### Finding the strain along [0001] under uniaxial stress that gives MgZnSe2 (R-3m) a chosen band gap

At which strain along [0001] under uniaxial stress does the band gap of MgZnSe2 (R-3m) reach 0.222 eV, within 0.005 eV? Calculations with PBE in VASP answer this. For this question the available settings are -3.6, -2.4, -1.2 and 0 %. No other values can be computed.

Starting at −2.4 %, the calculation gives 0.270 eV.
With the result too high and only one point so far, a second run at −1.2 % is needed. It yields 0.307 eV.
Following a straight line through the last two runs, the target lies near −4.0 %. The next run uses −3.6 %, the nearest setting, and gives 0.219 eV.
This meets the target of 0.222 eV within the tolerance, and no further runs are needed.